Finding a crystal with a given formation energy among crystals of space group P2_1/c that contain oxygen

Here the question is which of 15 crystals of space group P2_1/c that contain oxygen reaches a formation energy of -1.638 eV/atom, give or take 0.060 eV/atom. The formation energy is computed for one candidate at a time, with PBE+U in VASP. For each candidate, the volume per atom is available from earlier calculations:

| candidate | volume per atom (Å³) |
|---|---|
| Mn2CrSbO6 | 11.1 |
| FeSeO3F | 13.5 |
| Y2MgVO6 | 11.5 |
| NiTeO3F | 12.2 |
| Na2FeAgO3 | 15.1 |
| V2Cu6O7 | 12.6 |
| Pr2NiPtO6 | 12.6 |
| V3AgO2F6 | 12.7 |
| V2FeP2O10 | 11.9 |
| Fe2NiP2O8 | 11.8 |
| Mn2CuAs2O8 | 13.5 |
| Lu2MnNiO6 | 10.7 |
| Y2MnCoO6 | 11.2 |
| La2NiRuO6 | 12.6 |
| Rb3CoO3 | 20.8 |

Among crystals of space group P2_1/c that contain oxygen, a larger volume per atom has mostly gone with a higher formation energy in earlier results. This guides which candidate to try next. Starting with V2Cu6O7, we obtain -1.253 eV/atom. This is too high, so we move to a crystal with a smaller volume per atom: Y2MnCoO6, with 11.2 Å³. It gives -2.878 eV/atom. From a straight line through the two most recent results, the target corresponds to a volume per atom of about 12.3 Å³. The closest remaining crystal is NiTeO3F (12.2 Å³), with a result of -1.557 eV/atom. We next take V2FeP2O10, whose volume per atom of 11.9 Å³ is closest to the linear estimate of 12.1 Å³ from the last two results. It gives -2.521 eV/atom. The outcome of this search is negative. Based on the results in hand and on the rule that steered the choice of candidates, we expected the right crystal to have a volume per atom somewhere between 11.9 Å³ and 12.2 Å³. The remaining candidates all lie outside that range, so no further run was set up. Of the crystals computed, NiTeO3F gave the nearest value, -1.557 eV/atom.